An elastic constant C11 of 65.5 GPa, within 10.0 GPa, was sought among 12 crystals of two elements by calculating one candidate at a time with HSE06 in the unnamed code.

Earlier calculations have provided the volume per atom for each candidate. These values are given below.

```
candidate     structure  volume per atom (Å³)
CdPd          CsCl type                  17.2
WGe2             I4/mmm                  14.9
RuGe2            I4/mcm                  15.3
Zn2Sn      antifluorite                  22.0
Nb2V             I4/mmm                  16.3
TaPt2            I4/mmm                  16.0
Rb2O       antifluorite                  25.9
Al5Mo               R32                  15.2
Zn2Si      antifluorite                  17.2
V2Ga             I4/mmm                  13.6
Zn2Ge      antifluorite                  18.2
Ti3N             P6_322                  13.6
```

Earlier results for crystals of two elements show that those with a larger volume per atom mostly have a lower elastic constant C11. This relation was used to guide the choice of candidates. The calculation for V2Ga, taken first, gave 289.5 GPa. A crystal with a larger volume per atom was needed after this high value, and Zn2Sn, at 22.0 Å³, was calculated, giving 58.6 GPa. Since the result corresponds to the target of 65.5 GPa, this crystal was taken as the one sought.